Finding a suitable longitudinal speed of sound among crystals that contain potassium

We ask which of 11 crystals that contain potassium has a longitudinal speed of sound of 2.16 km/s, within 0.07 km/s. The longitudinal speed of sound is calculated with PBE in VASP 6.6.1, one candidate at a time.

For every candidate, the mean atomic mass is known in advance and is given in the following table.

```
candidate          structure  mean atomic mass (u)
K8Se3S                 Pm-3m                    48
K2S             antifluorite                    37
KCdF3       cubic perovskite                    42
K2Se            antifluorite                    52
CsKGaAgF6              F-43m                    46
KTiTlF6                 P3m1                    45
K2ReCl6                Fm-3m                    53
K3Sb                P6_3/mmc                    60
CsK3Ag2Bi2                Pm                   110
CsK3Cl4                 R-3m                    49
K2Sn2SbP                P3m1                    78
```

The choice of candidates is guided by earlier results for crystals that contain potassium, in which a higher mean atomic mass usually came with a lower longitudinal speed of sound. Starting with CsK3Cl4, we obtain a longitudinal speed of sound of 3.40 km/s. Being above the target, this result leads us to CsK3Ag2Bi2, which has a higher mean atomic mass of 110 u. The calculation returns 2.18 km/s. The search thus ends with this crystal, which matches the target of 2.16 km/s within the tolerance. In total it took two runs.